We ask at which strain along [100] under uniaxial stress the maximum atomic spin moment of Sr2CuWO6 (I4/m) reaches 0.54 μB, within 0.01 μB. PBE calculations in VASP answer this. Calculations are available only at -3, -1.5, 0, +1.5 and +3 %.

A first run at 0 % yields 0.58 μB. The result is too high. To find the direction, we run at +1.5 % and obtain 0.61 μB. The last two runs suggest, by a straight line, about −2.0 %. The closest setting we can use is −1.5 %. It yields 0.54 μB. It matches the target of 0.54 μB within the tolerance. No further runs are needed.